### Formation energy of crystals that contain aluminium: search for a target value

The formation energy was to come to -0.637 eV/atom, within 0.020 eV/atom, for one of 11 crystals that contain aluminium. The candidates were calculated singly with PET-OMat-S in UPET 0.3.1.

The table below lists the mean nearest-neighbour distance of each candidate, taken from earlier calculations.

| candidate | structure | mean nearest-neighbour distance (Å) |
|---|---|---|
| AlP | wurtzite | 2.383 |
| TiAlAgRu | I-4m2 | 2.672 |
| Al3Co2Ag | P4/mmm | 2.526 |
| Al7As4P3 | C2 | 2.414 |
| Mg5Al | P2/m | 3.048 |
| TaMnAlRh | F-43m | 2.640 |
| Al2Ni3Cu3 | P-4m2 | 2.506 |
| AlGa4Sb3As2 | R3m | 2.571 |
| AlIn2SbAs2 | Imm2 | 2.635 |
| Al3Co2Ni2 | R-3m | 2.464 |
| Al3InP4 | P-4m2 | 2.412 |

Previous results for crystals that contain aluminium indicated that the formation energy mostly rose with the mean nearest-neighbour distance, those with a larger mean nearest-neighbour distance having a higher formation energy. The search followed this.

For Al3Co2Ni2, the first candidate, the formation energy came out as -0.116 eV/atom. Since the value exceeded the target, AlP, with its smaller mean nearest-neighbour distance of 2.383 Å, was taken next, giving -0.626 eV/atom. That result was within the tolerance, and the search among the crystals ended with this one.